## Selecting from crystals of space group P-42m by density

Of 9 crystals of space group P-42m, which reaches a density of 8.7 g/cm³ (tolerance 0.2 g/cm³)? Each candidate is calculated in turn with PBEsol in VASP.

Each candidate's mean atomic mass is already available:

| candidate | mean atomic mass (u) |
|---|---|
| Si5SnC2 | 35 |
| Ga5CuSe8 | 75 |
| Ag8SO3 | 79 |
| MgZnCd2Te4 | 103 |
| Au8SO3 | 138 |
| Zn5CdSb4 | 93 |
| Si5GeC2 | 30 |
| Cu8SO3 | 49 |
| CdHg5Sb4 | 160 |

Among crystals of space group P-42m, those with a higher mean atomic mass have mostly had a higher density in earlier results. The choice follows this trend.

1. First candidate: Si5GeC2, with a density of 3.3 g/cm³.
2. Since the value is below the target, MgZnCd2Te4 follows, with its higher mean atomic mass of 103 u. It gives 5.3 g/cm³.
3. A higher mean atomic mass should raise the result. Candidate CdHg5Sb4 (160 u) gives 8.7 g/cm³.

That matches the target within tolerance. The search ends with this crystal.